# Matching a wanted mean nearest-neighbour distance within crystals of space group P2_1/m

Which of 14 crystals of space group P2_1/m has a mean nearest-neighbour distance of 1.90 Å, within 0.03 Å? The mean nearest-neighbour distance is calculated with SevenNet-l3i5 in SevenNet, one candidate at a time. Known mean atomic mass of the candidates:

| candidate | mean atomic mass (u) |
|---|---|
| MnWB4 | 47.0 |
| Ni3Pd | 70.6 |
| SrSO3 | 33.5 |
| PdPtSi2 | 89.4 |
| Al4CuRu | 45.4 |
| ZrGeO4 | 38.0 |
| HfSnO4 | 60.2 |
| Co4SiGe | 56.1 |
| Ti2NiPtSi2 | 67.6 |
| AuPtSi2 | 112.1 |
| WMoSi4 | 65.4 |
| HfVO4 | 48.9 |
| BaTeCNCl | 65.3 |
| SiGeSnN4 | 39.4 |

The choice is guided by earlier results for crystals of space group P2_1/m: where the mean atomic mass is higher, the mean nearest-neighbour distance is mostly larger as well. The search starts with PdPtSi2, whose mean nearest-neighbour distance comes out as 2.44 Å. Since the value is too high, the search moves to a lower mean atomic mass: HfVO4 (48.9 u), giving 1.89 Å. With the result inside the tolerance of the target, this crystal is the one sought. The search took two runs.